In this example we search 10 films with (001) faces for one with an ionisation energy of 6.214 eV, within 0.100 eV. Each candidate's ionisation energy is calculated in turn with HSE06@PBE in GPAW 26.7.0. Before these calculations, the crystal structures were relaxed with a different method, PBE.

From earlier calculations we already know the band gap of each candidate:

| candidate | crystal structure | film | band gap (eV) |
|---|---|---|---|
| LiInO2(001) | I4_1/amd | 7.1 Å | 2.3 |
| Na3HF2(001) | C2/m | 19.0 Å | 4.7 |
| ZnF2(001) | rutile | 7.9 Å | 5.9 |
| KSbS2(001) | C2/c | 8.9 Å | 2.2 |
| NaBiO2(001) | C2/c | 4.8 Å | 3.6 |
| Li2SO4(001) | P2_1/c | 8.0 Å | 7.4 |
| Mg3Si3S2O7(001) | – | 7 Å, S at the surface | 2.9 |
| NaF(001) | rock salt | 4.7 Å | 7.5 |
| ZrGeO4(001) | I4_1/a | 10.7 Å | 5.6 |
| Si(001) | diamond | 10.9 Å, H-capped | 1.8 |

For films with (001) faces, earlier results suggest that the ionisation energy is mostly higher where the band gap is larger. This is our guide in choosing the next candidate.

The first candidate is Mg3Si3S2O7(001). Its ionisation energy comes out as 6.756 eV. That is too high, so we pick a crystal with a smaller band gap: KSbS2(001), whose band gap is 2.2 eV. It gives 5.133 eV. Fitting a straight line to the last two results, we expect the target near a band gap of 2.7 eV. We try LiInO2(001), the nearest remaining candidate at 2.3 eV, and get 6.560 eV. Let us take stock after three runs. The results and the rule we followed both point to band gap between 2.2 eV and 2.3 eV for the crystal we are looking for. Unfortunately, no untried candidate lies in that window, and so we stop. For the record, LiInO2(001) came closest, with 6.560 eV.